A value of the pressure is sought for which HfPbSO2 (P4/mmm) has a volume per atom of 16.088 Å³, within 0.060 Å³. The volume per atom is calculated with PET-OMAD-S using UPET. Only the settings 0, 2.5, 5, 7.5 and 10 GPa can be used for runs.

The search is begun at 5 GPa, where 16.387 Å³ is found. Because pressure lowers the volume per atom, a value that is too high indicates on which side the search should continue. Accordingly, 10 GPa is tried next, and 15.861 Å³ is obtained. A linear estimate from the last two results places the target near 7.8 GPa. The closest setting available is 7.5 GPa, which yields 16.111 Å³. The tolerance is met, and no further runs are needed. In all, three runs were made.

The calculations referred to above are collected in the table that follows, listed in sequence.

```
pressure (GPa)  volume per atom (Å³)
5                             16.387
10                            15.861
7.5                           16.111
```